Finding the biaxial strain in the (0001) plane that gives SiGe (P3m1) a chosen maximum zone-centre phonon frequency without LO shift

Problem: find the biaxial strain in the (0001) plane for which the calculated maximum zone-centre phonon frequency without LO shift of SiGe (P3m1) lies within 0.9 cm⁻¹ of 409.7 cm⁻¹. Method: r2SCAN, in the unnamed plane-wave code. Only the following settings are available for runs: 0, +1.5, +3 and +4.5 %.

At +4.5 %, the starting point, the result is 397.0 cm⁻¹. An initial calculation at the limit of the range gave a value below the target. Only settings in one direction are therefore left, and +3 % follows with 406.1 cm⁻¹. Not far enough yet. The next setting along the same direction is +1.5 %, and it gives 410.1 cm⁻¹. Since this is within the tolerance, the search is finished after three runs.